## Finding the biaxial strain in the (001) plane that gives PdSi (Pnma) a chosen strain normal to the plane

Goal: find the biaxial strain in the (001) plane at which the strain normal to the plane of PdSi (Pnma) equals -0.785 % to within 0.200 %. Method: PET-OMAD-S calculations in UPET. For this question, the set of allowed settings is fixed: -1.5, -0.75, +0.75 and +1.5 %.

The first run, at -0.75 %, gives 0.799 %. The next run uses +0.75 % and gives -0.812 %. This choice follows from two facts: the value so far is too high, and a crystal that is stretched in a plane usually gets thinner across it.

The run at +0.75 % gives -0.812 % and meets the target. In total, two runs were made. Exactly -0.785 % would lie at about +0.725 %, by interpolation between the runs.